Take Al2Ga4As3N3 (P3m1). We change its biaxial strain in the (0001) plane until the density is 5.159 g/cm³, within 0.010 g/cm³. The calculations are PBEsol, done in VASP 6.6.1. The catch is that runs exist for -3, -2, -1 and 0 % and for nothing in between.

The first run is at -2 %. It gives 5.220 g/cm³. Right now we are too high. From physics, stretching a crystal usually lowers its density. So the next run should use -1 %. That run gives 5.154 g/cm³. That does it. At -1 % we get 5.154 g/cm³, which counts as 5.159 g/cm³. We needed two runs. An interpolation between the runs puts exactly 5.159 g/cm³ at roughly -1.08 %.